At what biaxial strain in the (11-20) plane does CuSbP2Se6 (P-31c) reach a minimum direct gap of 2.146 eV, within 0.005 eV? To find out, I run calculations with PBE0 in VASP. Structural relaxation was done beforehand with PBE+D3(BJ). Runs are possible only at the following settings: -0.8, 0, +0.8 and +1.6 %.

Starting at -0.8 %, the calculation gives 2.102 eV. The value from the first run, taken at an end of the range, was too low. The settings left to try all lie on the same side of it. Of these, +0.8 % is next, with a result of 2.181 eV. A straight line through the last two runs reaches the target at about +0.09 %. The nearest available setting is 0 %, which gives 2.146 eV. This lies within the tolerance of the target, so the search ends here.